The question addressed here is what biaxial strain in the (001) plane gives NbW2Mo3 (C2/m) a density of 13.16 g/cm³, to within 0.03 g/cm³. Each step is a calculation with LDA, carried out in Quantum ESPRESSO. The available settings are limited to -1.6, -0.8, 0, +0.8 and +1.6 %.

Run 1 is at 0 % and gives 13.39 g/cm³. It is known that stretching a crystal usually lowers its density. As the value at this point was too high, +0.8 % was chosen next and returned 13.26 g/cm³. From a linear estimate the target should lie at roughly +1.42 %. The run is made at +1.6 %, the closest available setting, and returns 13.14 g/cm³. This is within the tolerance of the target, so the search ends here.

The table below lists every run described above, in the order in which they were carried out.

```
strain (%)  density (g/cm³)
0                     13.39
0.8                   13.26
1.6                   13.14
```